Task: find the biaxial strain in the (001) plane at which the strain normal to the plane of MgAuSb (half-Heusler) reaches -1.4 %, within 0.3 %. Calculations use HSEsol in VASP 6.6.1. The run grid is fixed at -2, -1, +1 and +2 %. Points between these settings cannot be run.

Start at -1 %. Result: 1.3 %.

Current result: too high. From physics, a crystal that is stretched in a plane usually gets thinner across it. So the search moves to +1 %. Result: -1.2 %.

This is within the tolerance. The search ends after two runs.